## Target density of Mn3Fe3Sn2 (P-6m2) and the corresponding biaxial strain in the (0001) plane

A density of 8.694 g/cm³, within 0.030 g/cm³, was sought for Mn3Fe3Sn2 (P-6m2) by varying the biaxial strain in the (0001) plane. All runs were performed with PBE in the unnamed plane-wave code. No settings other than -3, -1.5, 0 and +1.5 % can be used in the calculations.

A first run was made at 0 % and gave 8.521 g/cm³. Because stretching a crystal usually lowers its density, a value that is too low indicates on which side the next setting should lie. Accordingly, -3 % was tried, with a result of 8.892 g/cm³. By a linear estimate, the target is reached at about -1.4 %. The run at the nearest setting, -1.5 %, yielded 8.701 g/cm³. The value agrees with the target of 8.694 g/cm³ within the tolerance, and the search was therefore stopped after three runs.